The task was to find the biaxial strain in the (001) plane that brought the strain normal to the plane of Ni3Sn2 (Pnma) to -1.1 %, within 0.2 %. Each run was a PET-MAD-S 1.6 calculation done in UPET 0.3.1. We restricted ourselves to -2, -1, +1 and +2 %, because no calculations could be carried out at any other setting.

At -1 %, the first calculation gave 0.8 %. We were too high at this stage. Since a crystal that is stretched in a plane usually gets thinner across it, we moved to +1 %, on the side that should correct this. That run gave -0.8 %. The last step went the right way but not far enough. We moved further, to +2 %, and got -1.6 %. We had run out of settings to try. The two neighbouring settings +1 % and +2 % bracketed the target of -1.1 %, yet both missed the tolerance. Of the two, +1 % came closer, giving -0.8 %. A linear estimate between them put the target at roughly +1.4 %.